Finding a crystal with a chosen minimum direct gap among films that contain aluminium

Among 13 films that contain aluminium, we want one whose minimum direct gap comes to 1.61 eV, within 0.10 eV. The calculations use PBE in the unnamed plane-wave code, one candidate at a time.

Here is the mean nearest-neighbour distance for each candidate, as found in earlier calculations:

| candidate | crystal structure | film | mean nearest-neighbour distance (Å) |
|---|---|---|---|
| Al5InN6(10-10) | P31m | 14.4 Å | 1.89 |
| AlWMo2N4(010) | Cm | 6.2 Å | 1.91 |
| AlGaAsN(11-20) | P3m1 | 9.0 Å | 2.03 |
| AlGa2In3As3P3(10-10) | P31m | 12.3 Å | 2.46 |
| Al5GaAs6(10-10) | P31m | 12.1 Å | 2.45 |
| ScAlO3(11-20) | R3c | 7.7 Å | 1.89 |
| AlGaIn3Sb3N2(010) | Cm | 8.0 Å | 2.23 |
| AlGaIn2P4(010) | Cm | 10.1 Å | 2.42 |
| Al3As2P(11-20) | P3m1 | 8.0 Å | 2.40 |
| Al2BN3(100) | Cmc2_1 | 8.9 Å | 1.69 |
| KAlF4(100) | I-4m2 | 14.6 Å | 1.88 |
| ScAlIn2N4(010) | Cm | 3.4 Å | 1.92 |
| K2NaAlAs2(010) | Ibam | 22.7 Å | 2.88 |

Earlier results tell us something useful about films that contain aluminium: when the mean nearest-neighbour distance is larger, the minimum direct gap is mostly smaller. This guides which candidate we pick.

1. We start with AlGaIn2P4(010). Its minimum direct gap comes out as 1.40 eV.
2. The value is below the target. We move to a smaller mean nearest-neighbour distance and pick Al3As2P(11-20), with 2.40 Å, which gives 1.43 eV.
3. Too low. So we look for a smaller mean nearest-neighbour distance and choose AlGaIn3Sb3N2(010), at 2.23 Å. Its result is 0.37 eV.
4. The value for AlGaIn3Sb3N2(010) went the wrong way, even though its mean nearest-neighbour distance suggested otherwise. So the mean nearest-neighbour distance is not all that counts, and we continue. We are below the target, which points to a smaller mean nearest-neighbour distance. The next candidate is ScAlIn2N4(010), with a mean nearest-neighbour distance of 1.92 Å, and it gives 1.63 eV.

So the answer is ScAlIn2N4(010), with a value of 1.63 eV. That took four runs in all.